Goal: the strain along [010] under uniaxial stress at which Zn4TeSe3 (Cm) has a volume per atom of 25.126 Å³, within 0.020 Å³. Calculations with PBE in GPAW. Only 0, +1, +2 and +3 % are available as settings.

Start at 0 %, giving 24.872 Å³. Because stretching a crystal usually gives it more volume and the current value is too low, +1 % is tried next. It gives 24.979 Å³. By a linear estimate the target lies at about +2.4 %. Next run at +2 %, the nearest setting: 25.083 Å³. Still short of the target. Continuing to +3 % gives 25.183 Å³. No setting meets the target. The target of 25.126 Å³ lies between the results for +2 % and +3 %, but neither is within tolerance. Closest is +2 %, with 25.083 Å³. A straight line between the two results reaches the target at about +2.4 %.